This search varies the thickness of a film with (11-20) faces for Zr3Hf (P-6m2). The target surface energy is 1.506 J/m², within 0.004 J/m². Each run is a calculation with SevenNet-0 in SevenNet. Calculations can be done at 4.8, 6.4, 7.9 and 9.5 Å and at no other setting.

The first run, at 7.9 Å, gives 1.547 J/m².

Too high. With one run, the way to go is unclear. The second run, at 6.4 Å, gives 1.507 J/m².

This is within the tolerance. The search ends.